## Tuning the volume per atom of TaVO5 (I4mm) by pressure

We look for the pressure at which the volume per atom of TaVO5 (I4mm) reaches 16.545 Å³, within 0.030 Å³, using PBEsol in VASP 6.6.1. Runs can only be done at 0, 2, 4 and 6 GPa.

The first run, at 0 GPa, gives 16.979 Å³. Next comes 2 GPa, chosen because pressure lowers the volume per atom and the value so far is too high. This run gives 16.750 Å³. Linearly, the last two runs point to about 3.8 GPa. Running at 4 GPa, the nearest available, yields 16.528 Å³. Since this falls within the tolerance, no further run is needed.

For reference, all runs appear in the following table in order of execution.

| pressure (GPa) | volume per atom (Å³) |
|---|---|
| 0 | 16.979 |
| 2 | 16.750 |
| 4 | 16.528 |